Among 9 crystals of space group P3m1, I looked for one with an effective hole mass of 0.290 mₑ, give or take 0.030 mₑ. Each candidate was calculated separately with r2SCAN in the unnamed code. The structures themselves come from an earlier relaxation with rVV10, not with the method used here. These are the band gap values from earlier calculations, one per candidate:

```
candidate,band gap (eV)
Mo2SeS3,0.733
Ge2BiSbTe5,0.545
Sc3GeSbS7,0.949
W2SeS3,0.945
Ga4TeSeS2,0.692
ScGe2SbTe5,0.400
In3GeSbS7,0.364
GeBiSb3Te7,0.386
GeBiSb3S7,0.628
```

For crystals of space group P3m1, earlier results suggest that those with a larger band gap mostly have a larger effective hole mass too. That helps narrow down which candidate to try.

I started with ScGe2SbTe5, which gives 0.110 mₑ.

That's below the target. Next is Ge2BiSbTe5, whose band gap is larger at 0.545 eV, and it gives 0.075 mₑ.

Ge2BiSbTe5 went in the opposite direction to what the band gap suggested, so the band gap is only a rough guide. Since the result is below the target, I picked a crystal with a larger band gap, Ga4TeSeS2 with 0.692 eV, and got 0.274 mₑ.

This one meets the target of 0.290 mₑ, so the search ends here after three runs.